Which of 11 crystals of the Cu3Au type has a volume per atom of 18.64 Å³, to within 0.20 Å³? To answer this, the volume per atom is calculated for one candidate at a time, with HSE06 in VASP 6.6.1. The mean atomic mass is already known for every candidate and is listed in the table below.

| candidate | mean atomic mass (u) |
|---|---|
| InAg3 | 110 |
| ZnAg3 | 97 |
| AlPd3 | 87 |
| FePd3 | 94 |
| TiAl3 | 32 |
| Zn3Sn | 79 |
| Ag3Hg | 131 |
| CdAg3 | 109 |
| BaPb3 | 190 |
| Au3Rh | 173 |
| HfPd3 | 124 |

The choice is guided by earlier results for crystals of the Cu3Au type, in which those with a higher mean atomic mass mostly have a larger volume per atom as well. First, ZnAg3 is calculated, giving 16.94 Å³. As the result lies below the target, the next choice is InAg3, with a higher mean atomic mass of 110 u. It gives 18.66 Å³. This crystal is therefore the one we were looking for, and no further candidates need checking.